Finding a crystal with the required formation energy among crystals of space group Cmcm

Problem: which of the 10 crystals of space group Cmcm has a formation energy of -0.52 eV/atom, to within 0.07 eV/atom? The formation energy is calculated with PBEsol in SIESTA, one candidate at a time. The following table lists the mean nearest-neighbour distance for each candidate, taken from earlier calculations.

| candidate | mean nearest-neighbour distance (Å) |
|---|---|
| Co2NiSi6 | 2.3036 |
| TaSbSe5 | 2.5366 |
| BaSi | 2.9249 |
| Na2SnO3 | 2.0896 |
| LaAu | 3.0716 |
| TiSi | 2.4586 |
| CsCuO | 2.2132 |
| NaCoF3 | 2.0718 |
| CaMoO3 | 2.0819 |
| BaFe2S3 | 2.3194 |

In earlier results for crystals of space group Cmcm, the mean nearest-neighbour distance and formation energy mostly rise together, a larger mean nearest-neighbour distance going with a higher formation energy. This shapes the choice.

First, CsCuO: -1.04 eV/atom.

Too low, so TiSi is tried next, with its larger mean nearest-neighbour distance of 2.4586 Å. Result: -0.86 eV/atom.

The linear estimate for the mean nearest-neighbour distance is about 2.9221 Å. The nearest candidate left is BaSi (2.9249 Å), giving -0.58 eV/atom.

That is close enough to the target, so this crystal is the answer.